At which biaxial strain in the (100) plane does the in-plane stress of Mg3Zn5S8 (Pm) come to -2.1 GPa, within a tolerance of 0.2 GPa? To answer this, a series of PET-OMAD-S calculations was run in UPET 0.3.1. Calculations are available only at -2, -1, +1 and +2 %, so the answer can be given only in terms of these settings.

The first setting tried is +2 %, which gives 2.2 GPa. It is established that more stretching needs more tensile stress. As the value found up to this point is too high, the search continued at -1 %, where the calculation gave -1.1 GPa. The last two runs, joined by a straight line, suggest that the target lies at about -1.9 %. The next run therefore uses -2 %, the nearest setting available, and gives -2.2 GPa. No further calculation is required, as this result already lies within the tolerance.